At which strain along [010] under uniaxial stress does the volume per atom of CsSnPbI5 (Fmmm) come to 44.594 Å³, within 0.030 Å³? I tried to answer this with PBE calculations in VASP 6.6.1. Only the following settings could be computed: -0.5, 0, +0.5 and +1 %.

I began with 0 %, which gives 44.542 Å³. So far the value was too low. It is well established that stretching a crystal usually gives it more volume, so the next setting to try was +1 %, and it gave 44.803 Å³. The target falls somewhere between 0 % and +1 %. At +0.5 %, between the two, I get 44.668 Å³. Here the search comes up empty. The results for 0 % and +0.5 %, two neighbouring settings, lie on either side of the target of 44.594 Å³, but both fall outside the tolerance. 0 % is the closer, giving 44.542 Å³, and a straight line between the two reaches the target near +0.21 %.